### Finding a crystal with a wanted formation energy among crystals of space group P-4m2 that contain molybdenum

Among 10 crystals of space group P-4m2 that contain molybdenum, I looked for one with a formation energy of −0.26 eV/atom, within 0.01 eV/atom, calculating the formation energy with PBEsol in the unnamed plane-wave code for one candidate at a time. For all candidates the mean atomic mass was already available, as follows:

| candidate | mean atomic mass (u) |
|---|---|
| TaPt2Mo5 | 131.36 |
| Pt2WMo5 | 131.72 |
| Al2W5Mo | 133.64 |
| NbPt2Mo5 | 120.35 |
| TiPt2Mo5 | 114.72 |
| TiIr2Mo5 | 114.01 |
| W7Mo | 172.85 |
| NbIr2Mo5 | 119.64 |
| RhIrMo6 | 108.85 |
| VAl2Mo5 | 73.08 |

Earlier results for crystals of space group P-4m2 that contain molybdenum show that those with a higher mean atomic mass mostly have a higher formation energy. I used this to guide the choice of candidates.

Starting with TiIr2Mo5, I obtained a formation energy of −0.24 eV/atom.

Since this exceeds the target, I turned to a crystal with a lower mean atomic mass, namely RhIrMo6 (108.85 u), and obtained −0.06 eV/atom.

This went against the rule of thumb: with RhIrMo6, the value moved further from the target. Evidently the mean atomic mass is not the only factor, and I continued. To bring the value down, the next crystal needed a lower mean atomic mass. I took VAl2Mo5, with 73.08 u, and the result was −0.25 eV/atom.

This is the crystal I was looking for, so the search ends here.